Finding the biaxial strain in the (0001) plane that gives Nb2PbO6 (R3) a chosen band gap

r2SCAN calculations in VASP 6.6.1 are used to find the biaxial strain in the (0001) plane at which the band gap of Nb2PbO6 (R3) equals 2.97 eV to within 0.01 eV. Runs are available at -0.5, 0, +0.5 and +1 % and at no other settings.

Starting at 0 %, we get a result of 3.00 eV. The result is higher than wanted. Which way to move is not yet known from one run, so the next calculation is at -0.5 %. It gives 3.02 eV. The last step went the wrong way, so the next run is at +1 %, on the other side. It gives 2.94 eV. The linear estimate from the last two runs is about +0.44 %. The nearest setting we can use is +0.5 %, and it gives 2.97 eV. The result is close enough to the target of 2.97 eV, and no further runs are needed.